This brief records a search among 9 crystals that contain phosphorus for an effective hole mass of 0.586 mₑ (tolerance 0.020 mₑ). Each candidate is calculated in turn with GPAW at the PBEsol+D3(BJ) level. All calculations start from geometries previously relaxed with PBEsol. Values of the band gap, known from earlier calculations, are listed for all candidates below.

| candidate | band gap (eV) |
|---|---|
| AlGa2In2P5 (Cm) | 1.405 |
| Al2InP3 (P3m1) | 1.163 |
| Ga6SbAsP4 (Cm) | 0.796 |
| Al2BAs2P (P3m1) | 0.607 |
| AlGa2In2As2P3 (Cm) | 0.873 |
| Na4HgP2 (R-3m) | 0.927 |
| Al3AsP2 (P3m1) | 1.248 |
| Al3P2N (Cmc2_1) | 1.797 |
| AlGa2In2As4P (Cm) | 0.454 |

For crystals that contain phosphorus, previous results indicate that the effective hole mass is mostly larger where the band gap is larger. The choice of candidates is guided accordingly.

Calculation begins with AlGa2In2As2P3, which gives 0.157 mₑ.

The last value being too low, AlGa2In2P5 follows, with a larger band gap of 1.405 eV. It returns 0.219 mₑ.

The result is too low, so a crystal with a larger band gap is taken next: Al3P2N, with a band gap of 1.797 eV. It gives 0.599 mₑ.

This is the crystal that was sought, and the search ends here.